### NbW (P2_1/m): finding the right thickness of a film with (001) faces for a target density of states near the Fermi level

This search looks for the thickness of a film with (001) faces that brings the density of states near the Fermi level of NbW (P2_1/m) to 1.119 states/eV per atom (tolerance 0.020 states/eV per atom). Calculations use PBE in VASP 6.6.1. The available settings are limited to 5.3, 10.6, 15.9 and 21.2 Å, and the answer must be sought among these.

Starting point 15.9 Å, result 0.797 states/eV per atom. That is too low, and one run doesn't show which way to go, so we tried 10.6 Å next. It gives 0.914 states/eV per atom. The last step helped but didn't reach the target. Next, 5.3 Å, with 1.109 states/eV per atom. That is within the tolerance, so the search stops here after three runs.